### W3O8 (Cmmm): finding the share of W replaced by Nb that gives a chosen lattice parameter c

Which share of W replaced by Nb puts the lattice parameter c of W3O8 (Cmmm) at 3.800 Å, within 0.005 Å? Calculations with PBE in CP2K settle it. Runs are only available at 0, 33.3, 66.7 and 100 %.

At 66.7 % the result is 3.828 Å. Too high. With one point the direction is unclear, so a second run at 33.3 % gives 3.803 Å. Close enough to 3.800 Å, so that ends the search after two runs.